# Locating a wanted formation energy among crystals of space group P4mm that contain platinum

Calculations with PET-MAD-S 1.6 in UPET 0.3.1 search 14 crystals of space group P4mm that contain platinum for a formation energy of −0.371 eV/atom, within 0.050 eV/atom, one candidate at a time.

The following table reports the volume per atom of each candidate as known from earlier calculations.

```
candidate   volume per atom (Å³)
LaYPt4Ge4                   19.0
AgAu3PtIr                   16.6
PtRhIr2                     14.4
Cu2PtRh                     13.1
Zn4PtTe4Se                  24.1
PtRhMo2                     15.0
AlPt2Ir2As                  15.6
HfTaZnPt                    17.1
LaYPt4Sn4                   22.2
LaYGa4Pt4                   19.0
LaYPt4Si4                   17.7
Au3PtIr2                    16.1
NbAlPtRu                    15.0
LuTaZnPt                    18.1
```

Earlier results for crystals of space group P4mm that contain platinum show that those with a larger volume per atom mostly have a lower formation energy, and this guides the choice of the next candidate. First in line is LaYPt4Si4, with a calculated formation energy of −1.174 eV/atom. That is too low, so the next candidate has a smaller volume per atom: Cu2PtRh, at 13.1 Å³. It gives −0.032 eV/atom. A linear estimate calls for a volume per atom of about 14.5 Å³. The nearest candidate still untried is PtRhIr2, at 14.4 Å³, and its result is −0.014 eV/atom. The result for PtRhIr2 moves away from the target, against the rule of thumb, so the volume per atom is not all that matters. The search goes on. Since the value is too high, the search moves to AgAu3PtIr, whose volume per atom is larger at 16.6 Å³. Its result is 0.122 eV/atom. For AgAu3PtIr, the value moves the wrong way despite its volume per atom, which shows the limits of the rule of thumb. The search continues. Since the value is too high, the search moves to HfTaZnPt, whose volume per atom is larger at 17.1 Å³. Its result is −0.350 eV/atom. The search therefore ends with this crystal, after five runs.